The task is to find the biaxial strain in the (111) plane at which Ni3Si (Cu3Au type) has a density of 7.51 g/cm³, to within 0.02 g/cm³. Each run uses PBE in SIESTA. Runs can only be done at 0, +1.2, +2.4 and +3.6 %. Nothing in between is available.

The first run, at 0 %, gives 7.87 g/cm³. The value so far is too high. Since stretching a crystal usually lowers its density, the next run moves to +2.4 %, which gives 7.63 g/cm³.

A straight line through the two latest runs crosses the target at about +3.6 %. The run at +3.6 %, nearest to this, gives 7.51 g/cm³. The run at +3.6 % gives 7.51 g/cm³, which meets the target, after three runs in total.

The table lists all runs described above, in the order in which they were made.

```
strain (%)  density (g/cm³)
0                      7.87
2.4                    7.63
3.6                    7.51
```